We determine the thickness of a film with (001) faces at which the density of states near the Fermi level of MoGe2 (Pnma) reaches 0.798 states/eV per atom, within 0.020 states/eV per atom, using PBEsol calculations in VASP 6.6.1. Calculations are available only at 4.3, 8.5, 12.8 and 17.1 Å.

At 8.5 Å, the first calculation yields 0.490 states/eV per atom.

With the value too low and only one point available, the direction is unclear. A second run at 12.8 Å gives 0.373 states/eV per atom.

The last step moved in the wrong direction, so the next run is at 4.3 Å, on the other side. It gives 0.800 states/eV per atom.

The result meets the target of 0.798 states/eV per atom within the tolerance, ending the search after three runs.